## Maximum zone-centre vibration frequency of GaN (wurtzite) as a function of share of Ga replaced by Al

For GaN (wurtzite), the share of Ga replaced by Al is adjusted until the calculated maximum zone-centre vibration frequency lies within 3.0 cm⁻¹ of 687.1 cm⁻¹. All runs use PBE in VASP 6.6.1. Only the settings 0, 33.3, 50, 83.3 and 100 % can be computed.

A first calculation at 83.3 % returns 709.1 cm⁻¹. This is too high. A single run does not show the direction of change, so a second run is made at 50 %, giving 696.4 cm⁻¹. A straight line through the last two runs reaches the target at about 26 %. The nearest available setting is 33.3 %, which gives 686.1 cm⁻¹. The deviation from 687.1 cm⁻¹ is within the tolerance. The search is complete after three runs.

A complete record of the runs, in the order carried out, is given below.

| share replaced (%) | max. vibration at Γ (cm⁻¹) |
|---|---|
| 83.3 | 709.1 |
| 50 | 696.4 |
| 33.3 | 686.1 |